For TiNbC2 (P4/mmm) we set out to find the biaxial strain in the (001) plane at which its volume per atom reaches 11.3 Å³, within 0.1 Å³, by calculation with PBEsol in Quantum ESPRESSO. Only the settings 0, +1.5, +3 and +4.5 % were available for runs, and no values between them have been computed.

Our starting point was 0 %, where the calculation gave 10.5 Å³. The value obtained so far was too low, and since stretching a crystal usually gives it more volume, the search moved to +3 %, which gave 11.0 Å³.

A straight line through the last two runs reaches the target at about +4.8 %. The nearest available setting is +4.5 %, and the run there gave 11.3 Å³. That is close enough to the target of 11.3 Å³, and no further runs were needed.